This search runs through 12 crystals of three elements one at a time, calculating the band gap with r2SCAN in the unnamed code, until one gives 1.88 eV within 0.20 eV. Known values of the mean nearest-neighbour distance, from previous calculations, for all candidates:

\begin{tabular}{lr}
\hline
candidate & mean nearest-neighbour distance (Å) \\
\hline
Hg2TeS (P-4m2) & 2.6629 \\
Li2PdSe2 (Immm) & 2.4925 \\
HfNbC2 (P-6m2) & 2.3010 \\
VWN (R3m) & 2.0672 \\
TiSF2 (P4/mmm) & 2.0366 \\
TiSiO4 (P2\_1) & 1.6478 \\
BaSrO4 (Pmmn) & 1.8675 \\
InI3O9 (P6\_3) & 1.8362 \\
Ag2Au6Sn (Imm2) & 2.9058 \\
CrMo3N4 (P-3m1) & 2.1180 \\
MgZnS2 (P4/mmm) & 2.5668 \\
Mg2ZnO3 (P-6m2) & 2.0066 \\
\hline
\end{tabular}

Previous results on crystals of three elements indicate that the band gap is mostly smaller when the mean nearest-neighbour distance is larger. This trend directs the search.

1. The first candidate is InI3O9. Its band gap comes out as 4.08 eV.
2. This is too high, so the next candidate has a larger mean nearest-neighbour distance: HfNbC2, with 2.3010 Å. It gives 0.00 eV.
3. A straight line through the last two results puts the target at a mean nearest-neighbour distance of about 2.0868 Å. Of the remaining candidates, VWN comes nearest (2.0672 Å) and gives 0.00 eV.
4. Below target, so the next candidate is BaSrO4, with a smaller mean nearest-neighbour distance of 1.8675 Å. It gives 2.92 eV.
5. Fitting a straight line to the last two points places the target near a mean nearest-neighbour distance of 1.9386 Å. Mg2ZnO3, with 2.0066 Å, is nearest among those left and yields 2.48 eV.
6. The value is too high. The candidate TiSF2 has a larger mean nearest-neighbour distance, 2.0366 Å, and its result is 0.30 eV.

No match was found in this search. Based on the computed values and the rule used to pick candidates, the crystal sought should have its mean nearest-neighbour distance between 2.0066 Å and 2.0366 Å. The untried candidates all lie outside this range. Mg2ZnO3 came closest, with 2.48 eV.